On the biaxial strain in the (0001) plane required for a given mean nearest-neighbour distance in Zn2In2O5 (P6_3/mmc)

The aim is to find the biaxial strain in the (0001) plane at which Zn2In2O5 (P6_3/mmc) has a mean nearest-neighbour distance of 2.038 Å, to within 0.001 Å. Calculations were carried out with PBEsol+D3 in SIESTA. Runs can be carried out at 0, +1, +2 and +3 % and at no other settings.

Starting at 0 %, the calculation returns 2.015 Å. The result up to this point is too low. Given that stretching a crystal usually moves its atoms apart, the setting +1 % is taken next, and it gives 2.022 Å.

The last two runs, joined by a straight line, point to approximately +3.3 %. At +3 %, the closest available setting, the value is 2.038 Å. The result is within the tolerance, so no further runs are needed. The search required three runs in total.

For reference, the runs are summarised below in the order of their execution.

```
strain (%)  mean nearest-neighbour distance (Å)
0                                         2.015
1                                         2.022
3                                         2.038
```